## Which of the crystals of four elements has the wanted maximum zone-centre phonon frequency without LO shift

The aim is to find, among 12 crystals of four elements, one with a maximum zone-centre phonon frequency without LO shift of 332.02 cm⁻¹, within a tolerance of 20.00 cm⁻¹. The calculations use PBEsol in the unnamed plane-wave code and are done one candidate at a time. For each candidate, the mean nearest-neighbour distance from earlier calculations is as follows.

| candidate | structure | mean nearest-neighbour distance (Å) |
|---|---|---|
| Al3In5As4P4 | Cm | 2.4731 |
| Ba2RuSnO6 | P4/mmm | 2.1736 |
| TaAlCoRu | P4mm | 2.5869 |
| VWMoC | P3m1 | 2.3155 |
| MgZr2IN3 | P4/mmm | 2.2993 |
| ZrHfMo2N4 | P4/mmm | 2.1932 |
| Ba2TiSnO6 | P4mm | 2.1279 |
| Na2TlAgO2 | I4mm | 2.1501 |
| TaW2CN2 | P-6m2 | 2.1871 |
| Al2InBi2As | Cm | 2.5977 |
| Co2NiCuSn4 | C2/m | 2.5381 |
| InAgAu2Sb | P3m1 | 2.7930 |

We rely on a trend seen in earlier results for crystals of four elements. Those with a larger mean nearest-neighbour distance mostly have a lower maximum zone-centre phonon frequency without LO shift.

1. Starting with TaW2CN2, we obtain 701.30 cm⁻¹.
2. The value is too high, which points to a larger mean nearest-neighbour distance. The next choice, TaAlCoRu at 2.5869 Å, yields 374.27 cm⁻¹.
3. A straight line through the two latest results meets the target at a mean nearest-neighbour distance of about 2.6386 Å, so the next candidate is Al2InBi2As, at 2.5977 Å. It yields 329.21 cm⁻¹.

This is the crystal we were looking for, and the search ends here.